The task: find the biaxial strain in the (110) plane at which GeO2 (rutile) has a band gap of 2.71 eV, to within 0.03 eV. Each run is an r2SCAN calculation in the unnamed code. Only the settings -2.25, -1.5, -0.75 and 0 % are available for runs.

The first run, at 0 %, gives 2.51 eV. The first result, taken at an end of the range, was too low. That leaves settings on one side only, so we go on with −1.5 %, which yields 2.91 eV.

From the last two runs, a linear estimate puts the target at about −0.75 %. At −0.75 %, the nearest available setting, the result is 2.71 eV. This is within the tolerance, so the search stops here.